For ScAl2GaN4 (P-42m), the pressure is sought at which the band gap comes to 4.343 eV, with a tolerance of 0.008 eV. Each run is a G0W0@PBE calculation in VASP. Before these calculations, all structures were relaxed with PBEsol. Calculations are available only at 0, 5, 10 and 15 GPa.

A first calculation at 0 GPa yields 4.198 eV. A value that is too low at the extreme setting of the range leaves only one direction open. The search continued with 5 GPa and obtained 4.319 eV. Moving further in the same direction, to 15 GPa, gives 4.367 eV. A straight line through the previous two results crosses the target at about 10.0 GPa. Taking the nearest available setting, 10 GPa, yields 4.339 eV. The value falls within the tolerance, which ends the search after four runs.